We need the strain along [010] under uniaxial stress that brings the density of Fe5Co2Ni3 (P2/m) to 8.876 g/cm³, within 0.007 g/cm³. Runs are made with PBEsol in VASP 6.6.1. The calculations cover -2, -1, 0, +1 and +2 %. No other settings are available.

We begin at −2 % and get 8.917 g/cm³. The value so far is too high. Since stretching a crystal usually lowers its density, the next setting is 0 %. It gives 8.835 g/cm³. The last two points, joined by a straight line, hit the target near −1.0 %. Next run: −1 %. Result: 8.874 g/cm³. The target was 8.876 g/cm³. This result is within the tolerance, so the search stops.

All runs are listed below in the order they were made.

| strain (%) | density (g/cm³) |
|---|---|
| −2 | 8.917 |
| 0 | 8.835 |
| −1 | 8.874 |